Which of 10 crystals of space group Cm that contain phosphorus has a formation energy of -0.247 eV/atom, to within 0.010 eV/atom? Candidates are calculated one after another with PBE in SIESTA.

The volume per atom of each candidate is known from earlier calculations and is listed below.

<table>
<tr><th>candidate</th><th>volume per atom (Å³)</th></tr>
<tr><td>In4SbAsP2</td><td>30.0</td></tr>
<tr><td>Al3Ga2InP2N4</td><td>15.0</td></tr>
<tr><td>InB2PN2</td><td>15.8</td></tr>
<tr><td>In8AsP7</td><td>27.2</td></tr>
<tr><td>Au4Pb2SbAsP2</td><td>25.2</td></tr>
<tr><td>Ga4InSb2P3</td><td>25.8</td></tr>
<tr><td>Al8AsP7</td><td>21.4</td></tr>
<tr><td>Al3Ga2InP5N</td><td>20.0</td></tr>
<tr><td>Ga8AsP7</td><td>21.6</td></tr>
<tr><td>Al3Ga2InP6</td><td>22.0</td></tr>
</table>

Earlier results for crystals of space group Cm that contain phosphorus show that those with a larger volume per atom mostly have a higher formation energy. This trend guides the choice of the next candidate.

Calculated first, Al3Ga2InP6 gives a formation energy of -0.490 eV/atom. Too low. The search turns to In8AsP7, whose volume per atom of 27.2 Å³ is larger, and finds -0.231 eV/atom. A straight line through the last two results puts the target at a volume per atom of about 26.9 Å³. Among the remaining candidates, Ga4InSb2P3 comes nearest, with 25.8 Å³, and it gives -0.244 eV/atom. With this result inside the tolerance, the crystal sought has been found after three runs.